### Worked solution: matching the basal-plane Drude plasma energy of PtSe2 (CdI2 type) by choice of pressure

Question: for which pressure is the basal-plane Drude plasma energy of PtSe2 (CdI2 type) equal to 3.18 eV, within 0.01 eV? I settle it with calculations at the PBE+D3(BJ) level in VASP. I can only carry out calculations at 0, 0.5, 1 and 2 GPa and at no other setting.

My first calculation is at 0 GPa, and the result is 3.09 eV. Starting from the extreme setting gave a value that is too low, so I move inward to 1 GPa. The result is 3.22 eV. From the last two points, a straight line gives roughly 0.69 GPa. The closest setting I can use is 0.5 GPa, and it gives 3.18 eV. That is close enough to the target of 3.18 eV, and I stop.